The question is which of 9 films that contain oxygen has an electron affinity of 2.87 eV, within 0.10 eV. We calculate the electron affinity one candidate at a time with PBE in GPAW with local orbitals.

The band gap for each candidate is already known from earlier calculations:

| candidate | crystal structure | film | band gap (eV) |
|---|---|---|---|
| ZrHfO4(010) | Pmmn | 5.4 Å | 2.4 |
| ZrO2(001) | P2_1/c | 8.0 Å | 3.7 |
| Al2O3(100) | C2/m | 17.4 Å | 4.2 |
| SiGeO4(110) | I4_1md | 6.5 Å | 2.7 |
| CdMoSnO6(11-20) | P312 | 5.3 Å | 2.4 |
| GeSnO4(010) | P2_1/c | 4.7 Å | 1.9 |
| GeO2(001) | P4_12_12 | 9.1 Å | 2.2 |
| CaV2O6(010) | C2/m | 5.5 Å | 2.7 |
| SnSiO4(010) | Cmmm | 13.0 Å | 1.2 |

Among films that contain oxygen, those with a larger band gap mostly have a smaller electron affinity, judging by earlier results. That shapes which candidate we try.

1. First up is GeSnO4(010), with an electron affinity of 6.00 eV.
2. Too high. Next is ZrO2(001), whose band gap is larger at 3.7 eV, and it gives 3.41 eV.
3. A straight line through the last two results puts the target at a band gap of about 4.1 eV. Of the crystals left, Al2O3(100) comes nearest, at 4.2 eV, and it gives 2.76 eV.

Summary of where the search ended: after three runs, the results and the guiding rule point to a band gap between 3.7 eV and 4.2 eV. None of the candidates we have not yet tried sits in that window. For reference, the nearest value we found was 2.76 eV, for Al2O3(100).